Which of 10 crystals of space group P3m1 that contain phosphorus has a band gap of 1.74 eV, within 0.08 eV? I calculated the band gap with B3LYP in PySCF, one candidate at a time. For the structures I relied on a prior relaxation with PBE. The table below gives the known mean atomic mass of every candidate.

| candidate | mean atomic mass (u) |
|---|---|
| AlB2SbP2 | 39 |
| AlIn2As2P | 73 |
| AlB2AsP2 | 31 |
| AlGa2SbP2 | 58 |
| Ga3AsP2 | 58 |
| Al2AsP | 40 |
| In3AsP2 | 80 |
| Al3AsP2 | 36 |
| AlGa2AsP2 | 51 |
| Ga2AsP | 61 |

For crystals of space group P3m1 that contain phosphorus, earlier results indicate that a higher mean atomic mass mostly goes with a smaller value of band gap, and I chose the candidates with this in mind.

1. My first calculation was for Al2AsP. The result is 3.14 eV.
2. The result lies above the target, so the next candidate was AlIn2As2P, with a higher mean atomic mass of 73 u. Its result is 1.28 eV.
3. A straight line through the last two results puts the target at a mean atomic mass of about 65 u. Of the remaining candidates, Ga2AsP comes closest (61 u), and it gives 1.72 eV.

This crystal meets the target of 1.74 eV, and I ended the search here.